## Search over share of Ga replaced by Al for the target density of GaN (wurtzite)

The task is to determine the share of Ga replaced by Al that brings the density of GaN (wurtzite) to 4.3 g/cm³ within 0.1 g/cm³. All runs use PBEsol in the unnamed code. Calculations can be carried out for 0, 33.3, 66.7, 83.3 and 100 % only, and at no other setting.

Starting at 83.3 %, the calculation gives 3.8 g/cm³.

Since the result falls short of the target and a single point gives no direction, a probe at 66.7 % follows. It returns 4.3 g/cm³. The target of 4.3 g/cm³ is met within tolerance, and the search stops here.